Search among crystals of space group P2/m for a target density

Among 8 crystals of space group P2/m, one with a density of 3.37 g/cm³, within 0.10 g/cm³, was sought. Each candidate was calculated in turn with PBE+D3(BJ) in VASP 6.6.1. The following table lists the mean atomic mass of each candidate, which was known before any calculation.

<table>
<tr><th>candidate</th><th>mean atomic mass (u)</th></tr>
<tr><td>ZrHf2SnSe8</td><td>99.89</td></tr>
<tr><td>ZrHf2SnS8</td><td>68.62</td></tr>
<tr><td>ZrTiTe4</td><td>108.25</td></tr>
<tr><td>ZrHfTe2Se2</td><td>113.81</td></tr>
<tr><td>ZrHf2SnTe8</td><td>132.31</td></tr>
<tr><td>NbAlP2Cl2</td><td>42.12</td></tr>
<tr><td>Sc4CCl4O</td><td>34.96</td></tr>
<tr><td>LaYGeI2</td><td>110.85</td></tr>
</table>

For crystals of space group P2/m, earlier results indicated that the density is mostly higher where the mean atomic mass is higher. This was used to pick candidates.

First, NbAlP2Cl2 was calculated, giving 3.68 g/cm³.

The result was above the target, and the next candidate was chosen with a lower mean atomic mass. This was Sc4CCl4O (34.96 u), which gave 3.36 g/cm³.

The search ended here, since this crystal was the one being looked for.